## Matching a set effective hole mass within crystals of three elements

Question: which of 11 crystals of three elements has an effective hole mass of 0.56 mₑ, within 0.05 mₑ? We calculate the effective hole mass with PBE+D3 in CP2K, one candidate at a time.

For every candidate, the band gap is available from earlier calculations. They are listed below.

```json
[
  {"candidate": "Ga3As2P", "structure": "P3m1", "band gap (eV)": 0.53},
  {"candidate": "GaAlP2", "structure": "P-4m2", "band gap (eV)": 1.64},
  {"candidate": "AlGa2As3", "structure": "Imm2", "band gap (eV)": 0.76},
  {"candidate": "CsPbI3", "structure": "cubic perovskite", "band gap (eV)": 1.09},
  {"candidate": "Cd2SeS", "structure": "R3m", "band gap (eV)": 0.65},
  {"candidate": "K4HgAs2", "structure": "R-3m", "band gap (eV)": 0.76},
  {"candidate": "MgSiO3", "structure": "Imm2", "band gap (eV)": 4.24},
  {"candidate": "Ge2N2O", "structure": "Imm2", "band gap (eV)": 2.59},
  {"candidate": "SiSn3C4", "structure": "P-43m", "band gap (eV)": 1.81},
  {"candidate": "HgPbTe2", "structure": "R3m", "band gap (eV)": 0.31},
  {"candidate": "AlGaH6", "structure": "Imma", "band gap (eV)": 1.15}
]
```

Earlier results on crystals of three elements link the two properties. Where the band gap is larger, the effective hole mass is mostly larger as well, and this guides which candidate to try.

The first crystal calculated is CsPbI3. Result: 0.09 mₑ. The value falls short. A larger band gap should help, so SiSn3C4, at 1.81 eV. It gives 0.51 mₑ. This crystal meets the condition, and the search ends here.